# Choosing the number of layers that gives WSeS (P-3m1) a wanted band gap

We look for the number of layers at which WSeS (P-3m1) has a band gap of 1.09 eV. A deviation of up to 0.02 eV is accepted. The calculations use r2SCAN+D3(BJ) in GPAW. The only settings that can be computed are 1, 2, 3 and 4 layers.

The first run is at 3 layers. It gives 1.14 eV. This is too high. With one run, the right direction is unknown. The second run uses 1 layer. Its result is 1.85 eV. The last step went the wrong way. The next run is at 4 layers, on the other side. It gives 1.09 eV. The result lies within the tolerance. The search took three runs in total.

Here is the complete list of runs described above. They appear in the order in which they were carried out.

```
layers,band gap (eV)
3,1.14
1,1.85
4,1.09
```